The pressure at which the mean nearest-neighbour distance of TiCo2IrSi4 (Pm) reaches 2.3828 Å, within 0.0020 Å, was determined by calculations with PBEsol in GPAW. Runs can only be carried out at the following settings: 0, 4, 8, 12 and 16 GPa.

At 0 GPa, the first run gave 2.4017 Å.

Because the result so far was too high and pressure usually brings the atoms closer together, 4 GPa was chosen next. It gave 2.3915 Å.

The last two runs, joined by a straight line, reach the target at about 7.4 GPa. The run at 8 GPa, the nearest available setting, gave 2.3817 Å.

This agrees with the target of 2.3828 Å within the tolerance. In total, three runs were made.

All runs described above are listed below in the order in which they were made.

| pressure (GPa) | mean nearest-neighbour distance (Å) |
|---|---|
| 0 | 2.4017 |
| 4 | 2.3915 |
| 8 | 2.3817 |